The question here is which pressure brings the lattice parameter a of Ti2Si3C5 (P3m1) to 3.1362 Å within 0.0050 Å. It is answered with SevenNet-0 calculations in SevenNet. At settings other than 0, 5, 10 and 20 GPa, no runs could be done.

A first run at 20 GPa results in 3.0730 Å. Up to this point the value was too low. It is known that pressure usually shortens the lattice parameters, so the search moved to 10 GPa and obtained 3.1149 Å. A linear estimate based on the last two runs points to about 4.9 GPa. We therefore run at 5 GPa, the closest available setting, and obtain 3.1385 Å. The result lies close enough to 3.1362 Å to count as a match, and the search stopped here.